At which share of P replaced by N does the lattice parameter a of GaP (zinc blende) reach 4.753 Å, to within 0.050 Å? We answer this with PBEsol calculations in VASP. Runs are possible only at the following settings: 0, 25, 50, 75 and 100 %.

The first run, at 50 %, gives 4.973 Å.
This is too high, and one run does not tell us which way to go. A second run at 0 % gives 5.437 Å.
A straight line through the two latest results hits the target at about 74 %. The closest setting is 75 %, with a result of 4.742 Å.
This meets the target of 4.753 Å within the tolerance, so no further runs are needed. In total the search took three runs.

The following table gives each of these runs in turn, from first to last.

```json
[
  {"share replaced (%)": 50, "a (Å)": 4.973},
  {"share replaced (%)": 0, "a (Å)": 5.437},
  {"share replaced (%)": 75, "a (Å)": 4.742}
]
```